This entry records a search for the pressure that brings the band gap of SiGeO4 (P-6m2) to 4.474 eV, with a tolerance of 0.030 eV. Each run uses PBEsol in CP2K. These calculations start from structures that had already been relaxed with r2SCAN. Results can only be obtained for 0, 2, 4 and 8 GPa.

The initial calculation, at 8 GPa, returns 4.707 eV. A value above the target from the first run, taken at an end of the range, leaves only one direction open. Next in that direction is 4 GPa, with a result of 4.458 eV. This meets the target within the tolerance, so the search is complete after two runs. An interpolation between the runs puts the point of exactly 4.474 eV at roughly 4.26 GPa.